## Tuning the volume per atom of NbMo7N8 (P3m1) by strain along [0001] under uniaxial stress

Which strain along [0001] under uniaxial stress gives NbMo7N8 (P3m1) a volume per atom of 10.16 Å³, within 0.01 Å³? Runs with PBE in GPAW settle it. The search is limited to -3, -2, -1 and 0 %, as runs at other settings are not possible.

A run at -1 % yields 10.13 Å³. The value so far is too low. Since stretching a crystal usually gives it more volume, the next setting is 0 %. It gives 10.16 Å³. The result lies within the tolerance, so no further run is needed.